We search for the biaxial strain in the (010) plane at which the volume per atom of SnBr2F2 (Cmmm) reaches 27.679 Å³ within 0.100 Å³, computing each run with rVV10 in the unnamed plane-wave code. Runs are possible only at -2.4, -1.2, 0, +1.2 and +2.4 %, and the search therefore stays within this set.

We begin with a run at 0 %. It gives 28.194 Å³. So far the value is too high. We know that stretching a crystal usually gives it more volume. The next run therefore uses -1.2 % and returns 27.630 Å³. This is close enough to the target of 27.679 Å³, and the protocol ends after two runs. The runs bracket 27.679 Å³, and interpolation places it at approximately -1.10 %.